The strain along [0001] under uniaxial stress at which the density of SiGe2Pb (P3m1) reaches 6.08 g/cm³, within 0.01 g/cm³, is determined from calculations with r2SCAN in the unnamed code. Runs are possible at -2.25, -1.5, -0.75 and 0 % only, and no other settings were considered.

At 0 %, a value of 6.02 g/cm³ is obtained.
The last value was found to be too low. This points to the side of -1.5 %, because stretching a crystal usually lowers its density, and a value of 6.08 g/cm³ was obtained with that setting.
This result meets the target within the tolerance. The search was accordingly concluded, two runs having been made in all.